This search covers 10 crystals that contain palladium. The aim is a maximum zone-centre phonon frequency without LO shift of 250 cm⁻¹, within 3 cm⁻¹, calculated with EAM in LAMMPS, one crystal after another.

Each candidate comes with a known mean atomic mass, as follows:

```
candidate	structure	mean atomic mass (u)
Ni2PdPt	P4/mmm	104.7
Co2Ni3Pd	P3m1	66.7
Co3Ni3Pd4	Cm	77.9
Co5Pd	P-3m1	66.8
TiPdPt2	P4mm	136.1
CoPd2Pt	Cm	116.7
CoNi2Pd2	R3m	77.8
FeCoPd2	Heusler	81.9
TiFePd6	P4/mmm	92.8
Fe4Co3Pd	P4/mmm	63.3
```

Earlier results for crystals that contain palladium show that those with a higher mean atomic mass mostly have a lower maximum zone-centre phonon frequency without LO shift. This guides the choice of candidates.

TiPdPt2 goes first, with a maximum zone-centre phonon frequency without LO shift of 242 cm⁻¹.

Since the value is too low, we try CoPd2Pt, which has a lower mean atomic mass (116.7 u). Result: 238 cm⁻¹.

CoPd2Pt goes the wrong way despite its mean atomic mass. The mean atomic mass alone does not decide the outcome, and the search goes on. We need a higher value and turn to TiFePd6, with a lower mean atomic mass of 92.8 u. It returns 255 cm⁻¹.

A straight line through the last two results puts the target at a mean atomic mass of about 99.8 u. Of the candidates left, Ni2PdPt comes nearest (104.7 u) and gives 252 cm⁻¹.

That matches 250 cm⁻¹, and the search ends with this crystal after four runs.